## Searching crystals of space group R3m for a wanted longitudinal speed of sound

From 12 crystals of space group R3m, find one with a longitudinal speed of sound of 4.08 km/s, to within 0.20 km/s. Candidates are calculated singly with PET-MAD-S 1.6 in UPET 0.3.1. Already available for every candidate is its mean atomic mass:

| candidate | mean atomic mass (u) |
|---|---|
| Ga2AsP | 61.3 |
| Sr2HgPt | 142.7 |
| Y2Sc4InN7 | 40.8 |
| SrCuAgSi | 71.8 |
| TiMoN2 | 43.0 |
| TiWBC | 63.6 |
| Al2In3P5 | 55.3 |
| Ga2In2Sb3P | 95.7 |
| Ti3Nb2V2N7 | 37.8 |
| ZnPbS2 | 84.2 |
| TiMoCN | 42.5 |
| AlB3As2P2 | 33.9 |

To choose the next candidate, use the trend seen earlier for crystals of space group R3m: those with a higher mean atomic mass mostly have a lower longitudinal speed of sound. The search begins with Ga2In2Sb3P, which gives 3.85 km/s. The result lies below the target, so SrCuAgSi, whose mean atomic mass is lower at 71.8 u, is tried. It gives 4.18 km/s. This is the crystal that was looked for, so the search ends here.